# Finding the pressure that gives AlSb (zinc blende) a chosen volume per atom

We look for the pressure at which AlSb (zinc blende) has a volume per atom of 28.400 Å³. A result within 0.100 Å³ of this counts as a match. All runs use r2SCAN in GPAW. The settings available to us are limited to 0, 1.5, 3 and 4.5 GPa, so the search has to stay within these values.

As a starting point we choose 3 GPa, and the calculation gives 27.998 Å³. At this point the result is too low. Here a basic fact helps us: pressure lowers the volume per atom. Following it, we choose 1.5 GPa for the next run and obtain 28.645 Å³. Between 1.5 GPa and 3 GPa there is no further setting to try, and the target of 28.400 Å³ falls between their results. Since neither lies within the tolerance, no setting matches. Of the two, 1.5 GPa comes closest, giving 28.645 Å³. Joining the two results by a straight line, we would reach the target at about 2.1 GPa.